## Search for the share of Cl replaced by Br that yields a target formation energy in NbCl4 (C2/m)

A target formation energy of -1.3886 eV/atom for NbCl4 (C2/m), within 0.0100 eV/atom, is approached by varying the share of Cl replaced by Br, with each run computed using PBE+D3(BJ) in VASP. Calculations were restricted to 0, 37.5, 62.5, 87.5 and 100 %.

A value of -1.2130 eV/atom results from the initial calculation at 62.5 %. A value above the target is obtained, so a second point is required to establish the trend. At 100 %, -1.1293 eV/atom results. The last step went in the wrong direction, so 37.5 %, on the other side, is tried next, giving -1.2791 eV/atom.

The direction is confirmed but the distance is too short, so the next run is placed at 0 %. It results in -1.3890 eV/atom. This result is within the tolerance, so the search was concluded. By interpolating between the calculated points, a value of precisely -1.3886 eV/atom is expected near 0.1 %.